# A survey of films with (11-20) faces that contain selenium for a prescribed ionisation energy

Which of 12 films with (11-20) faces that contain selenium has an ionisation energy of 4.7 eV, to within 0.1 eV? To answer this, the ionisation energy is calculated with PBEsol in the unnamed plane-wave code for one candidate at a time. Earlier calculations provide the mean nearest-neighbour distance for every candidate, as given in the following table.

```
candidate           crystal structure   film  mean nearest-neighbour distance (Å)
MgZn4SeS4(11-20)                  R3m  3.9 Å                               2.2600
Zn4HgTe2Se3(11-20)                R3m  4.2 Å                               2.4474
Zn4CdTeSe4(11-20)                 R3m  4.1 Å                               2.4097
Zn2Cd3Se2S3(11-20)                R3m  6.1 Å                               2.3919
ZnHg4Te4Se(11-20)                 R3m  4.5 Å                               2.6437
ZnHgTeSe(11-20)                   R3m  8.6 Å                               2.5008
Zn2Cd2SeS3(11-20)                 R3m  4.0 Å                               2.3358
MgZnSe2(11-20)                    R3m  6.1 Å                               2.4297
Be3CdSeS3(11-20)                  R3m  7.2 Å                               2.1285
SnPb4Se5(11-20)                  R-3m  4.3 Å                               2.7910
InCuSe2(11-20)                    R3m  4.1 Å                               2.4191
Zn2SeS(11-20)                    P3m1  5.8 Å                               2.2992
```

Among films with (11-20) faces that contain selenium, a larger mean nearest-neighbour distance has in earlier results mostly gone together with a lower ionisation energy. The search draws on this tendency.

The search begins with MgZnSe2(11-20), whose ionisation energy is calculated to be 5.8 eV. Being too high, this value points to a crystal with a larger mean nearest-neighbour distance. SnPb4Se5(11-20), with 2.7910 Å, is calculated next and gives 4.7 eV. This crystal thus satisfies the criterion, and the search ends here.